## Searching crystals that contain antimony for a target minimum direct gap

In this example we had 14 crystals that contain antimony and wanted to find one with a minimum direct gap of 2.5 eV, within 0.1 eV. We calculated the minimum direct gap with PBE in GPAW, one candidate at a time. All structures had been relaxed with PBEsol before we ran the calculations described here.

The table below lists the mean atomic mass of each candidate, which was already known before the search.

| candidate | mean atomic mass (u) |
|---|---|
| Al3InSb2As2 (Pmm2) | 73.64 |
| AlGaSbAs (R3m) | 73.35 |
| Al4Sb3As (P-43m) | 68.52 |
| Al7SbAs2P4 (Cm) | 41.74 |
| AlIn2Sb3 (P3m1) | 103.65 |
| OsSbS (P2_1/c) | 114.68 |
| TaSbO4 (Cmmm) | 61.12 |
| BSbO4 (I4_1/amd) | 32.76 |
| K2ZrSb2S6 (P-3) | 55.03 |
| Li3Sb (Fm-3m) | 35.65 |
| Ta3SbO10 (Pmm2) | 58.90 |
| Bi3SbTe3S3 (Cm) | 122.77 |
| LiSbTeO (R3m) | 68.07 |
| LiNbAlSbO6 (Pm) | 34.46 |

Our choice was guided by earlier results for crystals that contain antimony. In those, a higher mean atomic mass had mostly come with a smaller minimum direct gap. The search started with OsSbS. The calculation gave 1.3 eV. Too low. We moved to a crystal with a lower mean atomic mass and chose AlGaSbAs, at 73.35 u. Its result was 0.4 eV. With AlGaSbAs the value went the wrong way, even though the rule of thumb said otherwise. The mean atomic mass was clearly not the only factor. We kept searching. We were below the target. Following the rule of thumb, we tried LiNbAlSbO6, whose mean atomic mass of 34.46 u is lower. The result was 2.9 eV. A straight line through the last two results gave about 40.68 u for the mean atomic mass we needed. The closest candidate still available was Al7SbAs2P4, at 41.74 u, and it gave 0.7 eV. From a linear estimate through the last two points, the target lay near a mean atomic mass of 35.78 u. The nearest candidate left was Li3Sb, with 35.65 u. Its result was 2.5 eV. This crystal met the target of 2.5 eV within the tolerance, so we stopped.